### Target formation energy of Ga3BP3N (Amm2): scan over share of Ga replaced by Al

The question was at which share of Ga replaced by Al the formation energy of Ga3BP3N (Amm2) would come to -0.475 eV/atom, with a tolerance of 0.010 eV/atom. Calculations with PBEsol in Quantum ESPRESSO 7.5 were used to answer it. Runs could be carried out only at 0, 33.3, 66.7 and 100 %.

The search began with a run at 0 % and a result of -0.317 eV/atom. The first result, obtained at the end of the available range, was too high. Only one direction was left to search, and 33.3 % was tried next. It gave -0.393 eV/atom. The last two runs, joined by a straight line, pointed to about 69 %. The next run was therefore made at 66.7 %, the nearest available setting, and gave -0.469 eV/atom. The value fell within the tolerance around the target of -0.475 eV/atom, which ended the search.